Target: a density of 7.576 g/cm³ for NbW3Se3S5 (Pm), within 0.010 g/cm³. The setting varied is biaxial strain in the (001) plane, and each run is carried out with PBE+D3(BJ) in VASP 6.6.1. No intermediate settings are available, as runs are limited to 0, +0.75, +1.5 and +2.25 %.

The search begins with a run at 0 %. The result is 7.766 g/cm³. At this point the result is too high. It is known that stretching a crystal usually lowers its density, so the search moves to +0.75 %, obtaining 7.672 g/cm³. The last two runs, joined by a straight line, point to about +1.52 %. Running at the nearest available setting, +1.5 %, gives 7.577 g/cm³. The result is close enough to 7.576 g/cm³, and the search stops here after three runs.